The task is to find the biaxial strain in the (001) plane at which FeC5O5 (C2/c) has a strain normal to the plane of 0.90 %, within 0.20 %. Each trial is an HSE06+D3 calculation in VASP. It should be borne in mind that the computations are limited to -2, -1, +1 and +2 %.

The first run, at +1 %, gives -1.03 %.

As the current value is too low and a crystal that is stretched in a plane usually gets thinner across it, the search moves to -1 %. This gives 1.03 %. The run at -1 %, giving 1.03 %, satisfies the condition, and the search ends after two runs.